We look for a crystal among 10 mercury-doped crystals with a change in volume per atom of 1.5 %. A deviation of up to 0.1 % is accepted. Each candidate is calculated separately with UPET 0.3.1 at the PET-OMat-S level.

The table below shows the distance to the site's neighbours for each candidate. These values come from earlier calculations.

| candidate | crystal structure | defect | mean distance to neighbours (Å) |
|---|---|---|---|
| In7Au4Sn | P-43m | Hg-doped, cell of 24 atoms | 2.9541 |
| Sc3InN4 | I4/mmm | Hg-doped, cell of 32 atoms | 2.3901 |
| Al2GaInN4 | I-4 | Hg-doped, cell of 32 atoms | 2.2449 |
| ZnGeSb2 | P-4m2 | Hg-doped, cell of 32 atoms | 3.0437 |
| Al2GaN3 | Cm | Hg-doped, cell of 36 atoms | 2.2292 |
| TaNbAl6 | P4/mmm | Hg-doped, cell of 32 atoms | 2.8884 |
| LuAl3O6 | R3 | Hg-doped, cell of 40 atoms | 2.3713 |
| CsAlO2 | Fd-3m | Hg-doped, cell of 32 atoms | 2.1997 |
| Ga3InP4 | R3m | Hg-doped, +3% biaxial strain in the (0001) plane, cell of 32 atoms | 2.5457 |
| Al2InN3 | P3m1 | Hg-doped, cell of 48 atoms | 2.2321 |

For mercury-doped crystals, earlier results link distance to the site's neighbours and change in volume per atom. As the distance to the site's neighbours rises, the change in volume per atom usually falls. The choice follows that link. First up is Hg-doped In7Au4Sn, with a change in volume per atom of 0.8 %. This is too low. So we pick a crystal with a smaller distance to the site's neighbours: Hg-doped TaNbAl6, at 2.8884 Å. It gives 1.5 %. The result is close enough to the target. So this crystal is the one we wanted.